**Matching a target surface energy among films that contain gallium**

Using SevenNet-l3i5+D3(BJ) in SevenNet 0.13.0, we calculate the surface energy of 12 films that contain gallium one after another until one reaches 0.92 J/m² within 0.07 J/m². The following table gives the mean nearest-neighbour distance of each candidate as obtained in earlier calculations.

```
candidate	crystal structure	film	mean nearest-neighbour distance (Å)
GaInO3(0001)	R-3	14.1 Å	1.999
InGaZnO4(11-20)	R3m	8.3 Å	1.960
AlGa2N3(11-20)	P3m1	9.5 Å	1.884
AlGa3As2P2(010)	Cm	7.9 Å	2.361
GaInSbAs(010)	Pmm2	11.0 Å	2.613
Ga3InAs4(010)	Cm	4.1 Å	2.432
GaAlAs2(11-20)	P3m1	4.0 Å	2.414
ScGaIn2N4(11-20)	R-3m	4.8 Å	2.108
Al5GaN6(10-10)	P31m	9.4 Å	1.852
GaAlP2(11-20)	R3m	7.8 Å	2.330
AlGaBP3(010)	Imm2	5.4 Å	2.129
GaAs(110)	zinc blende	6.0 Å	2.443
```

The choice follows a trend from earlier results for films that contain gallium: those with a larger mean nearest-neighbour distance mostly show a lower surface energy.

We start with ScGaIn2N4(11-20), whose surface energy comes out at 1.96 J/m².

This is too high, so we turn to a crystal with a larger mean nearest-neighbour distance: Ga3InAs4(010), with 2.432 Å, gives 0.62 J/m².

The straight line through the last two results meets the target at a mean nearest-neighbour distance of about 2.359 Å, so AlGa3As2P2(010), with 2.361 Å, comes next. It gives 0.96 J/m².

This crystal meets the requirement, and no further candidates need checking.